Finding a target density within crystals of three elements

Using PBEsol+D3(BJ)-ATM in the unnamed code, we calculate the density of 11 crystals of three elements one by one until a value of 6.052 g/cm³, within 0.100 g/cm³, is found.

For all candidates, the mean atomic mass is known in advance, as given in the following table.

| candidate | structure | mean atomic mass (u) |
|---|---|---|
| Mg2AlTl | F-43m | 70.0 |
| NaMgAs | P4/nmm | 40.7 |
| Al3AsP2 | P3m1 | 36.3 |
| Ga4SbP3 | P-43m | 61.7 |
| WSeS | R3m | 98.3 |
| In3AsP2 | P3m1 | 80.2 |
| GeSiC2 | P-6m2 | 31.2 |
| Hf3SnS8 | P2 | 75.9 |
| LiHO | P4/nmm | 8.0 |
| Ga3AsP2 | P3m1 | 57.7 |
| CuScO2 | R-3m | 35.1 |

In crystals of three elements, as earlier results show, those with a higher mean atomic mass mostly also have a higher density. The search is directed accordingly.

We start with Ga3AsP2, which gives 4.689 g/cm³.

This is too low, so a crystal with a higher mean atomic mass comes next: Hf3SnS8, whose mean atomic mass is 75.9 u. It gives 6.011 g/cm³.

This value agrees with the target of 6.052 g/cm³ within the tolerance, so this crystal is the one looked for.